This search looks for the biaxial strain in the plane normal to [001] at which the energy above the undeformed crystal of Pt (fcc) comes to 1.9 meV/atom, to within 0.6 meV/atom. r2SCAN calculations, run in the unnamed plane-wave code. Only +0.5, +1, +1.5, +2, +2.5 and +3 % are open for calculation.

Run 1: +1.5 %, result 4.3 meV/atom.

As the energy rises as the crystal is deformed further, a value that is too high calls for a step toward +1 %. That run gives 2.0 meV/atom. This result is close enough to 1.9 meV/atom, and the search ends.